Among 9 crystals that contain phosphorus, one with a Young's modulus of 101.87 GPa within 1.00 GPa is sought. The calculations use PET-OMat-S in UPET 0.3.1, one candidate at a time.

Listed here is formation energy for the candidates, as found in earlier calculations.

```
candidate           formation energy (eV/atom)
V3Al3P8 (R3)                             -0.13
Ga3In3SbAs2P3 (Pm)                       -0.23
GaAlP2 (P-4m2)                           -0.52
Ga2InP3 (Imm2)                           -0.35
ZnCdP4 (F222)                            -0.14
Al4Sb2AsP (P-42m)                        -0.30
Mg2AsP7 (P1)                             -0.31
CeYZn2Cu2P4 (Pc)                         -0.77
Au4AsP5 (Cm)                             -0.14
```

For crystals that contain phosphorus, earlier results indicate that Young's modulus mostly falls where formation energy is higher. The search uses this to pick candidates.

Starting with V3Al3P8, the calculation gives 34.65 GPa. The value lies below the target. A candidate with a lower formation energy is needed. GaAlP2, at -0.52 eV/atom, gives 120.40 GPa. Since the result is above the target, Ga2InP3 is chosen next for its higher formation energy of -0.35 eV/atom. Its result is 101.63 GPa. With this result the crystal that was looked for has been found.